At which share of As replaced by P does the Debye temperature of In2CdSnAs4 (I-42m) come to 256.46 K, within 3.00 K? Calculations with PBEsol in VASP are used to answer this. Calculations are available only at the following settings: 0, 25, 50, 75 and 100 %.

The first run, at 100 %, gives 288.80 K. The first run used the extreme setting at one end of the available range, and its value was already too high. Only settings on one side of it could therefore bring the value down, and the next run used 75 %, which gave 272.77 K. The linear estimate from the last two runs is about 50 %. The run is made at 50 %, the nearest available setting, and gives 256.28 K. The result agrees with the target of 256.46 K within the tolerance, so no further runs were made.